Search among crystals that contain arsenic for a given minimum direct gap

Which of 9 crystals that contain arsenic has a minimum direct gap of 1.356 eV within 0.030 eV is determined by PBEsol calculations in VASP, one candidate at a time.

For all candidates, the mean atomic mass is known beforehand:

| candidate | structure | mean atomic mass (u) |
|---|---|---|
| SrCdAsF | P4/nmm | 73.5 |
| Al4AsP3 | P3m1 | 34.5 |
| Sc3AgAs2Se2 | P-4m2 | 68.8 |
| AlIn3As2P2 | C2 | 72.9 |
| Al2InAs3 | Cm | 65.6 |
| Al2GaAs2P | I-4m2 | 50.8 |
| Ga3Sb2As5 | Imm2 | 82.7 |
| SrZn2As2 | P-3m1 | 73.6 |
| Al5GaAs6 | Cm | 54.5 |

The choice is guided by earlier results for crystals that contain arsenic: where the mean atomic mass is higher, the minimum direct gap is mostly smaller.

First, SrZn2As2 is calculated: 0.310 eV. To raise the result, Al2GaAs2P is chosen for its lower mean atomic mass of 50.8 u. It gives 1.328 eV. This lies within tolerance, so this crystal is the one sought.